## How to find the pressure that gives RbPbI2Br (P4/mmm) a wanted volume per atom

Here we search for the pressure that gives RbPbI2Br (P4/mmm) a volume per atom of 40.8 Å³, with a tolerance of 0.3 Å³, by running PBEsol calculations in the unnamed plane-wave code. Runs are available at 0, 1, 2, 3 and 4 GPa and at no other settings.

The first run, at 0 GPa, gives 45.8 Å³. It helps to recall that pressure lowers the volume per atom. With the value too high, this points us toward 1 GPa, which gives 43.7 Å³. A linear estimate from the last two runs points to about 2.4 GPa. The nearest setting available is 2 GPa, and there the result is 42.0 Å³. The straight line through our last two points crosses the target near 2.7 GPa. Running at 3 GPa, the closest setting, gives 40.6 Å³. That is within the tolerance, and no further runs are needed.